## The Young's modulus of crystals of space group Cm that contain tellurium and the search for a target value

Among 13 crystals of space group Cm that contain tellurium, we search for one with a Young's modulus of 46.1 GPa within 2.0 GPa, calculating each candidate separately with PET-OMat-S in UPET.

Earlier calculations give the following values of volume per atom for the candidates.

| candidate | volume per atom (Å³) |
|---|---|
| Zn2HgPbTe4 | 34.17 |
| Zn5Te2Se2S | 25.13 |
| Cd5Te2Se2S | 31.49 |
| MgZnCd2Te4 | 34.13 |
| Ga2In2Te5S | 34.06 |
| Cd6Te5S | 34.50 |
| Nb5TeSeS2 | 18.85 |
| Hg6Te5S | 35.18 |
| Cd6Te3SeS2 | 31.59 |
| AlGa2In3Te6 | 28.74 |
| ZnBe2CdTe3Se | 25.82 |
| Zn3CdHgTe5 | 32.18 |
| BiSb3Te3Se3 | 33.43 |

Earlier results for crystals of space group Cm that contain tellurium show that those with a larger volume per atom mostly have a lower Young's modulus. This was used to guide the choice of the next candidate.

We start with Zn5Te2Se2S, which gives a Young's modulus of 65.4 GPa. The value lies above the target. The next candidate, ZnBe2CdTe3Se, has a larger volume per atom of 25.82 Å³ and gives 70.0 GPa. Against the rule of thumb, ZnBe2CdTe3Se gives a result further from the target. The volume per atom alone therefore does not decide the outcome, and the search goes on. Since the value is too high, the next candidate is AlGa2In3Te6, with a larger volume per atom of 28.74 Å³. Its result is 44.8 GPa. The result matches the target of 46.1 GPa within the tolerance, so this crystal is the one sought.